# Identification of a crystal with a prescribed substitution energy among gold-doped crystals

A substitution energy of 1.211 eV, within 0.100 eV, is sought among 10 gold-doped crystals. For this purpose, the candidates are calculated individually with VASP at the PBEsol level. For each candidate, the change in volume per atom has been obtained in earlier calculations. These values are collected in the table below.

\begin{tabular}{lrrr}
\hline
candidate & crystal structure & defect & change in volume (\%) \\
\hline
PtIrMo6 & Pm-3 & Au-doped, cell of 32 atoms & 0.396 \\
Co2PdPtSi4 & Pm & Au-doped, cell of 32 atoms & 2.172 \\
NiF2 & P4\_2/mnm & Au-doped, cell of 24 atoms & 4.551 \\
Mg3ZnO4 & C2/m & Au-doped, cell of 32 atoms & 2.914 \\
Zr2Rh & I4/mcm & Au-doped, cell of 24 atoms & 0.778 \\
Al2PtRu & Heusler & Au-doped, cell of 32 atoms & 0.749 \\
ZnPdP4 & Pc & Au-doped, cell of 24 atoms & 1.778 \\
Mg2HgTe2Se & I-4m2 & Au-doped, cell of 30 atoms & -0.949 \\
Cs2PtC2 & P-3m1 & Au-doped, cell of 30 atoms & 0.851 \\
Al3Ag & C2/m & Au-doped, cell of 36 atoms & 0.108 \\
\hline
\end{tabular}

Earlier results for gold-doped crystals show that those with a larger change in volume per atom mostly have a higher substitution energy. This was used to guide the choice of candidates.

1. A first calculation is performed for Au-doped Zr2Rh and yields a substitution energy of 0.347 eV.
2. With the result below the target, Au-doped ZnPdP4 is selected next for its larger change in volume per atom of 1.778 %. This yields 1.417 eV.
3. With the result above the target, Au-doped Cs2PtC2 is selected next for its smaller change in volume per atom of 0.851 %. This yields 1.008 eV.

The search for a crystal with 1.211 eV was ended after three runs. The results indicate that such a crystal should have a change in volume per atom between 0.851 % and 1.778 %, yet the untried candidates all lie outside this range. The closest result is that of Au-doped Cs2PtC2, 1.008 eV.